The search here runs through 8 crystals of space group I-4m2, looking for a band gap of 3.70 eV within 0.10 eV. Each candidate is calculated in turn with PBE0, using VASP. Structural relaxation was done beforehand, with r2SCAN.

For every candidate, the mean atomic mass is known in advance, as follows.

```
candidate  mean atomic mass (u)
AlIn2Sb3                    104
In2H2C                       49
Sc2H2C                       21
In5SbP4                      82
CdHgSeS                     106
Zn5SeS4                      53
AlGa2N3                      35
In3P2N                       70
```

Previous results offer a hint for crystals of space group I-4m2: where the mean atomic mass is higher, the band gap is mostly smaller. To begin, AlGa2N3 is calculated. Its band gap is 4.49 eV. Since the value is above the target, Zn5SeS4 follows, its mean atomic mass of 53 u being higher. It returns 3.72 eV. This crystal fits, and the search ends here.